Going through crystals that contain chlorine to hit a chosen band gap

Here we have 10 crystals that contain chlorine, and we want the one whose band gap is 8.1 eV, within 0.2 eV. We'll compute band gap candidate by candidate with G0W0@LDA in ABINIT 10.8.3. Before any of this, the crystal structures were relaxed using r2SCAN. For guidance, this is the known mean atomic mass of each candidate:

| candidate | structure | mean atomic mass (u) |
|---|---|---|
| CsPbBr2Cl | P4/mmm | 107 |
| LiCl | rock salt | 21 |
| CsPbCl3 | cubic perovskite | 89 |
| CsGeCl3 | cubic perovskite | 62 |
| CaCl2 | rutile | 37 |
| RbCl | rock salt | 60 |
| NaCl | rock salt | 29 |
| Ba2TlPCl2 | P-6m2 | 97 |
| CsGeBrCl2 | Cm | 71 |
| InCl | rock salt | 75 |

Looking at earlier results for crystals that contain chlorine, we see that a higher mean atomic mass usually comes with a smaller band gap. That tells us where to look.

1. We begin with LiCl and get a band gap of 9.0 eV.
2. Too high. Next is NaCl, whose mean atomic mass is higher at 29 u, and it gives 8.1 eV.

This crystal fits, and the search ends after two runs.